# Picking one of the crystals of three elements by its maximum zone-centre phonon frequency without LO shift

Goal: a maximum zone-centre phonon frequency without LO shift of 182.3 cm⁻¹, within 30.0 cm⁻¹, among 12 crystals of three elements. Method: PBE+D3(BJ) in VASP, applied to one candidate after another.

We already know the mean atomic mass of every candidate. It is listed below:

| candidate | mean atomic mass (u) |
|---|---|
| LaInTe3 (P3m1) | 127.31 |
| AlB3N4 (Imm2) | 14.43 |
| TaAsCl8 (P2) | 53.95 |
| SnSeS (C2/m) | 76.58 |
| GdAlO3 (P3m1) | 46.45 |
| MgSiN2 (P3m1) | 20.10 |
| ZrAsBr (P3m1) | 82.02 |
| Ga2SeS (P-6m2) | 62.62 |
| ZrHf2S6 (P-3m1) | 71.17 |
| PtSnS4 (P2/m) | 73.67 |
| In4Se3S (Pm) | 91.03 |
| TiVS4 (P-3m1) | 37.84 |

Earlier results on crystals of three elements help here. Where the mean atomic mass is higher, the maximum zone-centre phonon frequency without LO shift is mostly lower. The next candidate is chosen on this basis. First candidate: ZrHf2S6, with a maximum zone-centre phonon frequency without LO shift of 348.9 cm⁻¹. We are above the target. We pick a crystal with a higher mean atomic mass. That is ZrAsBr, with 82.02 u, and it gives 259.9 cm⁻¹. The linear estimate from the last two results is a mean atomic mass of about 91.48 u. Among the remaining candidates, In4Se3S is nearest, with 91.03 u. The result is 269.1 cm⁻¹. In4Se3S did not behave as the rule of thumb predicts. Its result is further from the target. The mean atomic mass is only part of the picture. We are above the target. We pick a crystal with a higher mean atomic mass. That is LaInTe3, with 127.31 u, and it gives 180.6 cm⁻¹. That crystal meets the target of 182.3 cm⁻¹. The search ends after four runs.